The search seeks, among 9 films that contain fluorine, one with an ionisation energy of 4.2 eV to within 0.1 eV, calculating each candidate in turn with r2SCAN in VASP. The crystal structures were relaxed beforehand with PBE.

The table lists the band gap of each candidate as obtained in earlier calculations.

| candidate | crystal structure | film | band gap (eV) |
|---|---|---|---|
| CsRbF2(11-20) | R-3m | 8.4 Å | 5.12 |
| CaHF(110) | half-Heusler | 11.6 Å | 4.57 |
| CsRbClF(110) | P4mm | 9.5 Å | 5.22 |
| KCaCO3F(11-20) | P-6m2 | 12.9 Å | 4.63 |
| SrF2(111) | – | 10 Å, F at the surface | 7.08 |
| BaSnF6(11-20) | R-3 | 11.4 Å | 5.79 |
| RbF(001) | rock salt | 17.2 Å | 5.65 |
| Pb2PF(11-20) | R-3m | 8.3 Å | 0.66 |
| RbNaTiF6(110) | F-43m | 12.0 Å | 4.83 |

Earlier results for films that contain fluorine show that those with a larger band gap mostly have a higher ionisation energy, which guides the choice of candidates.

Starting with KCaCO3F(11-20), the result is 6.1 eV. The value is too high. CaHF(110) is calculated next, because its band gap of 4.57 eV is smaller. The result is 5.1 eV. Too high, so the search turns to a smaller band gap, choosing Pb2PF(11-20) (0.66 eV), which gives 4.2 eV. This meets the target of 4.2 eV within the tolerance, so the crystal is the one looked for.